Using PET-OMAD-S in UPET, the elastic constant C11 is calculated for one candidate after another, in order to find which of 9 crystals of space group P-43m reaches 672 GPa within 7 GPa.

The table below lists the mean nearest-neighbour distance of each candidate, as obtained in earlier calculations.

| candidate | mean nearest-neighbour distance (Å) |
|---|---|
| In7Au4Sb | 2.8325 |
| Cd3HgS4 | 2.5257 |
| Na2Cd3Te4 | 2.8936 |
| Al3GaSb4 | 2.6570 |
| SiC7 | 1.6248 |
| GaIn3Sb4 | 2.7289 |
| Na3LiI4 | 2.8749 |
| SiSn3C4 | 2.0174 |
| AlGa3Bi4 | 2.7422 |

Among crystals of space group P-43m, the elastic constant C11 has in earlier results mostly fallen as the mean nearest-neighbour distance rises, and the search is guided accordingly.

The first crystal calculated is AlGa3Bi4, with a result of 54 GPa. As the value falls short of the target, the next candidate should have a smaller mean nearest-neighbour distance. This is SiC7, at 1.6248 Å, which gives 671 GPa. The result matches the target of 672 GPa within the tolerance, so this crystal is the one looked for, found after two runs.